Setting the ionisation energy of Ga2In2AsP3 (R3m) by thickness of a film with (11-20) faces

For Ga2In2AsP3 (R3m), I searched for the thickness of a film with (11-20) faces that gives an ionisation energy of 5.14 eV, within 0.02 eV. The runs used PBE+D3 in CP2K. Before these calculations, the structures were relaxed with PBE. Any run would have to use one of 4.1, 6.1, 8.2 and 10.2 Å.

I started at 4.1 Å. That gives 5.56 eV.

My first run sat at the very end of the available settings. Its value came out too high. So the search can only move in one direction. I ran 6.1 Å next. The result is 5.26 eV.

The change went the right way but fell short. Going on to 10.2 Å gives 5.14 eV.

This is close enough to 5.14 eV. The search ends after three runs.